**Searching among crystals of space group Cm for a set value of volume per atom**

We look for a crystal among 10 crystals of space group Cm whose volume per atom is 24.1 Å³, to within 0.7 Å³. Each candidate is calculated in turn, using PBE in VASP 6.6.1. For every candidate, the mean atomic mass is known in advance. It is listed below.

| candidate | mean atomic mass (u) |
|---|---|
| RbZr2Si3 | 58.7 |
| Al3InAs4 | 61.9 |
| Mg3CdSe4 | 62.7 |
| TaNb2O5 | 55.8 |
| Ga5As2P3 | 59.1 |
| BeCd3Te4 | 107.1 |
| B | 10.8 |
| ZnBe4Te | 38.2 |
| NaTa3O3 | 87.7 |
| Al8N7 | 20.9 |

For crystals of space group Cm, earlier results link the mean atomic mass and the volume per atom. Where the mean atomic mass is higher, the volume per atom is mostly larger. This guides the selection. The first candidate is B. Its volume per atom comes out as 7.2 Å³. Too low, so we move to a higher mean atomic mass. The candidate is Mg3CdSe4, at 62.7 u. The calculation yields 27.7 Å³. From a linear estimate through the last two points, the target lies at a mean atomic mass of about 53.6 u. TaNb2O5, at 55.8 u, comes closest and returns 11.9 Å³. The target is estimated at a mean atomic mass of about 61.1 u by a straight line through the last two points, and Al3InAs4, with 61.9 u, is the closest remaining choice. It gives 24.9 Å³. A straight line through the last two results puts the target at a mean atomic mass of about 61.5 u. Of the crystals left, Ga5As2P3 comes nearest with 59.1 u, and it gives 22.0 Å³. After five runs, the screening stops without a suitable crystal. The wanted mean atomic mass should lie between 59.1 u and 61.9 u, given the results and the rule that guided the search. No candidate left to try falls inside this window. The nearest value came from Al3InAs4, with 24.9 Å³.